I looked among 10 crystals that contain indium for a mean nearest-neighbour distance of 2.821 Å, within 0.030 Å. The mean nearest-neighbour distance was calculated for one candidate after another, with PET-OMat-S in UPET. The table below gives the known mean atomic mass of every candidate.

| candidate | structure | mean atomic mass (u) |
|---|---|---|
| GdInN2 | R-3m | 75.02 |
| YGaInN3 | Imm2 | 52.58 |
| GaInCuO4 | R3m | 44.58 |
| Al3In3Sb4P2 | Cm | 81.20 |
| InCuSe2 | R-3m | 84.08 |
| Ga3InSb4 | R3m | 101.38 |
| In8CdHgSb8Se2 | Cm | 118.18 |
| Zr2GaInN4 | Cmmm | 52.88 |
| La2TiInO6 | P4/mmm | 53.65 |
| ScAlInN3 | Cm | 38.13 |

Among crystals that contain indium, earlier results show that those with a higher mean atomic mass mostly have a larger mean nearest-neighbour distance. I used this to guide the choice.

1. A first run for Ga3InSb4 gives 2.710 Å.
2. Too low, so I looked for a higher mean atomic mass and took In8CdHgSb8Se2 (118.18 u). The result is 2.803 Å.

So this is the crystal that the search was meant to find, reached after two runs.